## Choice of biaxial strain in the (001) plane for a required density in NiPd2PtGe4 (Pm)

Task: find the biaxial strain in the (001) plane at which the density of NiPd2PtGe4 (Pm) reaches 9.80 g/cm³, within 0.01 g/cm³. Calculations use PET-OMat-S in UPET. The run grid is fixed at -0.5, 0, +0.5 and +1 %. Points between these settings cannot be run.

First run, at 0 %: 9.83 g/cm³. The value so far is too high. Since stretching a crystal usually lowers its density, the next setting is +1 %. It gives 9.75 g/cm³. The last two points, joined by a straight line, hit the target near +0.37 %. Next run: +0.5 %. Result: 9.79 g/cm³. This falls within the tolerance, and the search is done.